A crystal is sought among 9 crystals that contain arsenic whose effective electron mass lies within 0.01 mₑ of 0.42 mₑ. The candidates are calculated in turn with PBEsol, run in CP2K.

The table below gives the band gap of every candidate, taken from earlier calculations.

| candidate | band gap (eV) |
|---|---|
| Ga3AlAs4 (Pmm2) | 0.542 |
| Sr2CaAsBr3 (P4/mmm) | 1.254 |
| Ca6AsPCl6 (P4/mmm) | 1.930 |
| Al8In2Sb2As3P5 (Cm) | 0.386 |
| Al4SbAs3 (I-42m) | 1.035 |
| Al2Ga2InAs5 (R3m) | 0.304 |
| KSiAsO (R3m) | 0.404 |
| Al2Ga3As2P3 (R3m) | 1.087 |
| Al4SbAs3 (P-43m) | 0.672 |

The choice is guided by a trend seen in earlier results for crystals that contain arsenic: where the band gap is larger, the effective electron mass is mostly larger.

We start with Al8In2Sb2As3P5, which gives 0.34 mₑ. A candidate with a larger band gap should bring the value up. The next one is Al4SbAs3 (P-43m), whose band gap is 0.672 eV, and it gives 0.13 mₑ. With Al4SbAs3 (P-43m), the value went in the wrong direction. The band gap evidently does not decide the result on its own, and the search goes on. A candidate with a larger band gap should bring the value up. The next one is Ca6AsPCl6, whose band gap is 1.930 eV, and it gives 0.42 mₑ. Its result lies within the tolerance, so this is the crystal that was looked for.